Among 11 films that contain indium, I looked for one with an ionisation energy of 6.81 eV, within 0.06 eV, calculating one at a time with HSE06@PBE in GPAW. Relaxation of the structures was done earlier, with r2SCAN.

Here is the band gap for each candidate, taken from earlier calculations:

| candidate | crystal structure | film | band gap (eV) |
|---|---|---|---|
| Al2InSb3(010) | Imm2 | 20.2 Å | 1.163 |
| LuInO3(10-11) | R-3 | 9.2 Å | 3.301 |
| Al2In3As3P2(010) | Cm | 8.3 Å | 1.913 |
| LiInO2(110) | I4_1/amd | 6.1 Å | 3.116 |
| InAlN2(010) | Pna2_1 | 10.0 Å | 2.371 |
| AlIn2Sb3(100) | I-4m2 | 4.6 Å | 1.614 |
| RbInTe2(101) | I4/mcm | 11.3 Å | 2.099 |
| Ga4InP5(010) | Cm | 5.8 Å | 1.130 |
| InTlS2(100) | I4/mcm | 3.9 Å | 2.133 |
| MgHfIn2O6(11-20) | P-3m1 | 5.2 Å | 3.310 |
| In2O3(100) | C2/m | 11.6 Å | 2.077 |

For films that contain indium, previous results suggest that the band gap and the ionisation energy mostly rise together. Candidates with a larger band gap should therefore have a higher ionisation energy, and I chose on that basis.

I started with InAlN2(010), which gave 6.34 eV. To bring the value up, I chose LiInO2(110), with a larger band gap of 3.116 eV, and it gave 6.67 eV. Since the result was too low, I moved to a crystal with a larger band gap, LuInO3(10-11) (3.301 eV), and got 6.39 eV. That moved away from the target. So for LuInO3(10-11) the band gap alone doesn't decide it. With the result too low, MgHfIn2O6(11-20) came next because of its larger band gap (3.310 eV). It gave 6.78 eV. That matches the target of 6.81 eV, so the search among the crystals ended here after four runs.